The 16 crystals that contain aluminium considered here are calculated one at a time with PBEsol in the unnamed plane-wave code, until one gives a formation energy of 0.29 eV/atom within 0.07 eV/atom.

The following table gives, for each candidate, the volume per atom as found in earlier calculations.

```
candidate      structure  volume per atom (Å³)
Al2Ni9Ge          P4/mmm                  10.9
Al2Ga2GeSb2Te         C2                  27.7
Ta3AlNi8             R3m                  12.3
Al2Ga2Sb3P          Cmm2                  26.5
Al7Ni               C2/m                  15.0
NbAl3             I4/mmm                  15.7
K2Al3Ga3             R3m                  21.7
Zr3Al4C6            R-3m                  12.0
Al2InB2N5            R3m                   9.5
AlIn3B2Sb6          C222                  27.3
Al2Co3Ag3           Fmmm                  13.4
BaAlBO3F2          P-62c                  11.9
Zr6Al5Ga            C2/m                  18.7
Y3AlN4              R-3m                  12.8
Al4SeC2S             I-4                  15.8
ScAl2InN4            I-4                  12.4
```

Within crystals that contain aluminium, earlier work shows that a higher formation energy is mostly found together with a larger volume per atom, and candidates are chosen accordingly.

The first calculation, for Ta3AlNi8, yields −0.31 eV/atom. The result falls short of the target. The next candidate is therefore Al4SeC2S, whose volume per atom is larger at 15.8 Å³, and it yields −0.49 eV/atom. With Al4SeC2S, the search moves away from the target despite the rule of thumb, indicating that more than the volume per atom matters. With the result below the target, K2Al3Ga3 follows, having a volume per atom of 21.7 Å³, which is larger. Its result is 0.31 eV/atom. The result falls within the tolerance of the target, so this is the crystal being sought.